This experiment determines, with MACE-MPA-0 in MACE 0.3.16, the biaxial strain in the (001) plane at which LaFe4P12 (Im-3) has a strain normal to the plane within 0.05 % of 0.32 %. Only the settings -1, -0.5, +0.5 and +1 % are available for the calculations.

At −1 % the first result is 0.47 %. At this stage the result is too high, and a crystal that is stretched in a plane usually gets thinner across it. Setting −0.5 % is therefore run next. It gives 0.23 %. No setting meets the tolerance. The target of 0.32 % lies between the results for the neighbouring settings −1 % and −0.5 %, but neither result is close enough. The nearer is −0.5 %, with 0.23 %. A straight line between the two results reaches the target at about −0.69 %.